We want the pressure at which Hf5SiN8 (R-3m) has a band gap of 0.90 eV, to within 0.01 eV. To find it we run PBEsol in VASP 6.6.1 at several settings. Calculations can be done at 0, 5, 10 and 15 GPa, and at no other setting.

Our first setting is 0 GPa. It gives 0.96 eV.
Because the first run already used an extreme setting and its value was too high, the search can only move in one direction. We tried 5 GPa next, which gives 0.91 eV.
This is within the tolerance, and the search is complete after two runs.